**Bulk modulus of Pt (fcc) as a function of share of Pt replaced by Pd**

The share of Pt replaced by Pd at which the bulk modulus of Pt (fcc) reaches 208.63 GPa, within 4.00 GPa, is sought by calculations with PBE in VASP 6.6.1. The available settings are limited to 0, 25, 50, 75 and 100 %.

The initial calculation is performed at 75 % and yields 189.20 GPa. A second run at 100 % is needed, because the first value is too low and one run gives no direction. It yields 169.06 GPa.

A linear estimate from the last two runs places the target at about 51 %. The run is made at 50 %, the nearest available setting, and gives 210.12 GPa. With this, 208.63 GPa is reached within the tolerance, and no further setting is tried.